# A target band gap among crystals of space group Cm

The task is to identify which of 13 crystals of space group Cm reaches a band gap of 3.245 eV within 0.100 eV. Calculations with PBEsol in Quantum ESPRESSO 7.5 treat one candidate at a time.

For each candidate, the formation energy is known from earlier calculations and is given below.

<table>
<tr><th>candidate</th><th>formation energy (eV/atom)</th></tr>
<tr><td>CaZn3O4</td><td>-1.8049</td></tr>
<tr><td>Al3Ga2InAs3P3</td><td>-0.3909</td></tr>
<tr><td>AlGa3In2As5P</td><td>-0.2788</td></tr>
<tr><td>FeCo5</td><td>0.0268</td></tr>
<tr><td>Li4VInO6</td><td>-2.1022</td></tr>
<tr><td>LaBi3O8</td><td>-1.4644</td></tr>
<tr><td>AlGa4BSb6</td><td>0.0398</td></tr>
<tr><td>YAl2GaO6</td><td>-2.8306</td></tr>
<tr><td>GaB5As3N3</td><td>-0.0791</td></tr>
<tr><td>Al2Ga4Sb3N3</td><td>-0.2041</td></tr>
<tr><td>Al2GaSbN2</td><td>-0.5049</td></tr>
<tr><td>MgZn2Be2O5</td><td>-2.1623</td></tr>
<tr><td>ZnCd3S4</td><td>-0.6604</td></tr>
</table>

Within crystals of space group Cm, earlier results link a higher formation energy to a smaller value of band gap in most cases. The candidates are chosen accordingly. The first candidate is ZnCd3S4, with a band gap of 1.185 eV. Because the result is too low, YAl2GaO6 is calculated next. Its formation energy of -2.8306 eV/atom is lower, and it yields 3.189 eV. With this result the search for a crystal matching 3.245 eV is complete.